Among 8 films that contain fluorine, we look for a net spin moment per atom of 0.298 μB within 0.010 μB. Candidates are run one after another with PBE in Quantum ESPRESSO. From earlier calculations, the mean nearest-neighbour distance of every candidate is already known:

| candidate | crystal structure | film | mean nearest-neighbour distance (Å) |
|---|---|---|---|
| MgNiF4(100) | Cmmm | 9.9 Å | 1.9793 |
| Rb2KCrF6(110) | Fm-3m | 6.3 Å | 2.1683 |
| CrCuF4(100) | Cmmm | 6.8 Å | 1.9648 |
| LiFeF4(100) | Cmmm | 9.7 Å | 1.8795 |
| AlFeF5(100) | Immm | 3.6 Å | 1.8031 |
| VBiN2F2(010) | Cmmm | 7.5 Å | 2.0060 |
| Rb2LiFeF6(11-20) | P-3m1 | 6.1 Å | 2.0850 |
| Cs2TlFeF6(110) | Fm-3m | 9.9 Å | 2.2491 |

Guiding the search is a trend seen earlier in films that contain fluorine, whose members with a larger mean nearest-neighbour distance mostly show a smaller net spin moment per atom.

The first candidate is Rb2LiFeF6(11-20), with a net spin moment per atom of 0.500 μB. The value lies above the target. Next is Rb2KCrF6(110), whose mean nearest-neighbour distance of 2.1683 Å is larger, and it gives 0.300 μB. Here the search ends, since this is the crystal that was looked for.